### Selecting from crystals of space group P2/m by band gap

The task is to find, among 14 crystals of space group P2/m, one whose band gap is 2.079 eV within 0.300 eV. Calculations use HSE06 in VASP 6.6.1, one crystal at a time. The geometries come from an earlier relaxation with PBEsol. The candidates and their known mean atomic masses:

```
candidate    mean atomic mass (u)
CaBrCl                      51.81
Hf2VN3                      74.99
TiGe3O8                     32.81
Hf2SiGeO8                   48.81
CaSc2Te2Se2                 77.59
BiSb                       165.37
TaFeSe2O2                   71.12
NbVO5                       31.98
GaIn3Cu4O8                  49.77
Mg4GeSnO8                   29.75
LaLuF6                      53.48
HfTi3O8                     37.51
AlIn3Cu4O8                  47.10
BaSrCa2F8                   38.09
```

Among crystals of space group P2/m, a higher mean atomic mass has mostly gone with a smaller band gap in earlier results, and the choice follows this. The first candidate is TaFeSe2O2. Its band gap comes out at 0.000 eV. To bring the value up, AlIn3Cu4O8 follows, whose mean atomic mass of 47.10 u is lower. Result: 1.921 eV. This is the crystal the search was for, and no further candidate is checked.